The strain along [010] under uniaxial stress required for BaCaTi2O6 (Pmm2) to have a band gap of 1.86 eV, within a tolerance of 0.01 eV, is found through a series of PBE calculations in CP2K. The geometries used here come from an earlier relaxation with r2SCAN. Runs can be carried out at 0, +1.5, +3 and +4.5 %, and at no other setting.

Starting at 0 %, the calculation returns 1.96 eV. The value from the first run, made at the end of the available range, is too high. The search accordingly moves to the settings that remain on one side, beginning with +1.5 %, which gives 1.93 eV. A linear estimate from the last two results places the target near +5.0 %. The closest setting available, +4.5 %, yields 1.86 eV. This value lies within the tolerance of the target, so the search stops here.